For Ni (fcc), a longitudinal speed of sound of 6.32 km/s is wanted, within 0.06 km/s. The share of Ni replaced by Cu that gives it is found from PBEsol calculations in the unnamed plane-wave code. No settings other than 0, 25, 50, 75 and 100 % can be used for the runs.

The search is started at 100 %. The result is 5.16 km/s. Too low a value was returned by the first run. That run had been made at an extreme setting. For this reason the remaining candidates all lie on one side, and 50 % is taken next. The result is 5.63 km/s. Moving on in the same direction, 25 % is tried. It gives 6.00 km/s. By a linear estimate, about 3 % is needed. This is rounded to 0 %. There, 6.35 km/s is obtained. With this, the tolerance is met after four runs. No further runs are made.

The runs are collected in the table below. They are given in the order in which they were carried out.

```json
[
  {"share replaced (%)": 100, "longitudinal speed of sound (km/s)": 5.16},
  {"share replaced (%)": 50, "longitudinal speed of sound (km/s)": 5.63},
  {"share replaced (%)": 25, "longitudinal speed of sound (km/s)": 6.00},
  {"share replaced (%)": 0, "longitudinal speed of sound (km/s)": 6.35}
]
```